At which thickness of a film with (110) faces does GaN (zinc blende) have a mean nearest-neighbour distance of 1.9008 Å? A deviation of up to 0.0010 Å is accepted. The search uses PBEsol calculations run in the unnamed code. The set of accessible settings is limited to 6.4, 8, 9.5 and 11.1 Å.

Run 1: 11.1 Å. Result: 1.9121 Å.

Step one took the extreme setting. The value came out too high. This leaves settings on a single side. 8 Å is chosen next. The result is 1.9013 Å. This matches the target of 1.9008 Å closely enough. The search ends.